## Tuning the volume per atom of Al4InN5 (R-3m) by biaxial strain in the (0001) plane

Using PBEsol in Quantum ESPRESSO 7.5, we search for the biaxial strain in the (0001) plane at which Al4InN5 (R-3m) has a volume per atom of 8.89 Å³, to within 0.02 Å³. Calculations are available only at -2.25, -1.5, -0.75 and 0 %.

The calculation at 0 %, the starting point, gives 9.13 Å³. It is known that stretching a crystal usually gives it more volume. As the result was too high, the search moved to −1.5 % and obtained 8.90 Å³. With this, the search for 8.89 Å³ is complete after two runs.